### Tuning the band gap of LuAlO3 (R3c) by share of Lu replaced by In

LuAlO3 (R3c): which share of Lu replaced by In gives a band gap of 2.67 eV, to within 0.04 eV? Calculations with PBEsol in VASP should answer this. We are restricted to 25, 50, 75 and 100 %. Any other setting cannot be run.

First run at 25 %: 3.23 eV. An end setting was used first and its value is too high. Only one side is left to search, and 50 % comes next, with 2.86 eV. Still short of the target after the last step, so further in the same direction, to 75 %. Result: 2.66 eV. Inside the tolerance, so search finished. Total: three runs. For exactly 2.67 eV, interpolation between the runs gives a setting of about 73.8 %.